**Finding the biaxial strain in the (10-10) plane that gives GaInO3 (R32) the wanted density**

Task: find the biaxial strain in the (10-10) plane at which the density of GaInO3 (R32) reaches 6.779 g/cm³, within 0.020 g/cm³. We answer this with PET-OMAD-S calculations in UPET. Only the settings -1.5, 0, +1.5 and +3 % can be used for the runs.

First we calculate at -1.5 %. This gives 6.999 g/cm³. With +1.5 % we get 6.772 g/cm³. We chose this setting because the last value was too high and stretching a crystal usually lowers its density. This is close enough to 6.779 g/cm³. We stop after two runs.